For WMoTe2Se2 (P3m1), I want the biaxial strain in the (0001) plane that puts the minimum direct gap at 0.42 eV, within 0.01 eV. The runs use rVV10 in VASP 6.6.1. Runs were possible only at 0, +0.75, +1.5 and +2.25 %, so the answer is limited to these settings.

The run at 0 % comes first and gives 0.49 eV. At the extreme setting used first, the computed value is too high. The remaining settings lie on a single side, and +1.5 % is taken next. It gives 0.36 eV. From a straight line through the last two points, the target should lie at about +0.81 %. The closest setting I can use is +0.75 %, and it gives 0.42 eV. This meets the target: at +0.75 % the value is 0.42 eV, after three runs.